I looked for the share of In replaced by Al that brings the mean nearest-neighbour distance of In6As5P (Pm) to 2.446 Å, within 0.006 Å, using PET-MAD-S 1.6 in UPET and trying one setting after another. Bear in mind that the calculations can be set up at 0, 16.7, 66.7, 83.3 and 100 % and at no other settings.

The first setting was 66.7 %, with a result of 2.462 Å. This was above the target, but with only one run I could not tell which direction to take, so I tried 83.3 % next and got 2.446 Å. Since this lies within the tolerance, the search was complete after two runs.